**Finding the shear strain between [1-100] and [0001] at which TaNbN2 (P-62m) reaches a target mean nearest-neighbour distance**

The question here is the shear strain between [1-100] and [0001] at which the mean nearest-neighbour distance of TaNbN2 (P-62m) comes to 2.225 Å, within 0.002 Å. It is answered by calculations with SevenNet-0 in SevenNet. Calculations can be done at 0, +1.5, +3 and +4.5 % and at no other setting.

At +3 %, the first run gives 2.211 Å.

The value is too low. Since a single run does not show the direction, a second one follows at +1.5 % and gives 2.225 Å.

This is within the tolerance, and the search ends.